The task is to find the biaxial strain in the (110) plane that gives InP (zinc blende) a volume per atom of 24.4 Å³, to within 0.1 Å³. The volume per atom is calculated with LDA+SOC in the unnamed code. Only the settings -2, -1, 0, +1 and +2 % can be computed.

A first calculation at 0 % gives 24.7 Å³. At this stage the value is too high. Because stretching a crystal usually gives it more volume, the search moves to −1 %. The result is 24.4 Å³. With this result the target is met within the tolerance. In total the search took two runs.